At which pressure does the lattice parameter c of Be (hcp) reach 3.518 Å within 0.003 Å? Determined by calculations with PBEsol in VASP. Only the settings 0, 1.5, 3, 4.5 and 6 GPa are available for runs.

The first run, at 0 GPa, gives 3.568 Å. The value so far is too high. Since pressure usually shortens the lattice parameters, the next setting is 3 GPa, which gives 3.542 Å. By a straight line through the last two runs, the target lies at about 5.8 GPa. Run at 6 GPa, the nearest available: 3.518 Å. That matches 3.518 Å within tolerance, and the search stops here, after three runs.